Finding the share of Ge replaced by C at which Ge (diamond) reaches a target Debye temperature

At which share of Ge replaced by C does the Debye temperature of Ge (diamond) reach 737.8 K, within 90.0 K? Calculations with PBEsol in the unnamed code answer this. Calculations can be done at 0, 25, 50, 87.5 and 100 % and at no other setting.

The first value, obtained at 25 %, is 435.2 K. The value is too low. Since a single run does not show the direction, a second one follows at 87.5 % and gives 1419.1 K. The last two runs, joined by a straight line, point to about 44 %. At 50 %, the nearest setting available, the result is 727.4 K. With this value the target of 737.8 K is met, and no further run is needed.